At which biaxial strain in the (001) plane does the density of LaGdCuO4 (I4mm) come to 7.21 g/cm³, within 0.01 g/cm³? I tried to answer this with MACE-MPA-0 calculations in MACE. I could only run the calculations at -1.5, -0.75, 0, +0.75 and +1.5 %, so the answer has to come from those settings.

At 0 %, the result is 7.29 g/cm³.

So far the value was too high. It is well established that stretching a crystal usually lowers its density, so the next setting to try was +0.75 %, and it gave 7.21 g/cm³.

That is close enough to the target of 7.21 g/cm³, so the search ends after two runs.